## Search among crystals that contain aluminium for a target minimum direct gap

The task is to find which of 13 crystals that contain aluminium has a minimum direct gap of 1.48 eV, within 0.10 eV. The minimum direct gap is calculated for one candidate at a time, with PBE+D3(BJ) in CP2K 2026.2. Previous calculations provide the mean nearest-neighbour distance of all candidates. The table below lists them.

```
candidate    structure  mean nearest-neighbour distance (Å)
Al2Ga2InSb5       Imm2                               2.6866
GaAlN2            R-3m                               2.0567
AlInO3            C2/m                               1.8478
AlGa2P3          I-4m2                               2.3619
Al4AsP3            R3m                               2.3712
AlBP2              R3m                               2.0706
Al2GaN3          I-4m2                               1.9041
AlInSbAs          Pmm2                               2.5893
AlBAs2           P-4m2                               2.2187
Cs2NaAlCl6       Fm-3m                               2.6581
AlGa2InAs4       P-4m2                               2.4921
Al2AsP          Pmn2_1                               2.3840
SrAl2B2S7          R32                               1.9913
```

Among crystals that contain aluminium, a larger mean nearest-neighbour distance mostly goes with a smaller minimum direct gap. The search uses this to pick candidates. The search starts with AlInO3. The result is 2.42 eV. Too high a value calls for a larger mean nearest-neighbour distance. The next candidate is GaAlN2, at 2.0567 Å. The result is 2.73 eV. The result for GaAlN2 moved away from the target, against the rule of thumb. So the mean nearest-neighbour distance is not all that counts. The search goes on. Since the value lies above the target, we choose Al4AsP3, a crystal with a larger mean nearest-neighbour distance (2.3712 Å). It returns 2.27 eV. This is above the target. The next crystal is AlGa2InAs4, whose mean nearest-neighbour distance of 2.4921 Å is larger. It gives 0.34 eV. By a straight line through the last two points, the target lies near a mean nearest-neighbour distance of 2.4207 Å. Of the candidates left, Al2AsP is closest, with 2.3840 Å. It yields 1.45 eV. The tolerance is met. The search ends after five runs.